# Finding the biaxial strain in the (110) plane that gives SiC (zinc blende) a set longitudinal speed of sound

We want the biaxial strain in the (110) plane at which the longitudinal speed of sound of SiC (zinc blende) reaches 11.622 km/s, within 0.040 km/s. PBEsol calculations in Quantum ESPRESSO 7.5 answer this. Our data set gives results at 0, +1.5, +3 and +4.5 % only.

The search starts at 0 %, with a result of 12.098 km/s. The first run used a setting at one end of the range and gave a value that is too high. Only settings on one side remain. The next run therefore uses +1.5 %, which gives 11.876 km/s. The last two runs give a linear estimate of about +3.2 %. We choose +3 %, the closest setting, and find 11.628 km/s. The result is within the tolerance, so no further run is needed.